### Biaxial strain in the (001) plane required for a specified minimum optical phonon frequency in Ga4As3P (Amm2)

Objective: find the biaxial strain in the (001) plane at which the minimum optical phonon frequency of Ga4As3P (Amm2) reaches 58.89 cm⁻¹, within 0.60 cm⁻¹. Method: PET-OMat-S calculations in UPET. Runs are available only at the following settings: -3, -1.5, 0, +1.5 and +3 %.

The first run, at 0 %, gives 56.52 cm⁻¹. The value is too low, and the direction of change is not yet known. A second run at -3 % gives 48.41 cm⁻¹.

From a straight line through the two latest results, the target falls at roughly +0.9 %. The closest available setting is +1.5 %. It yields 58.55 cm⁻¹. This is within tolerance of the target, and the search ends.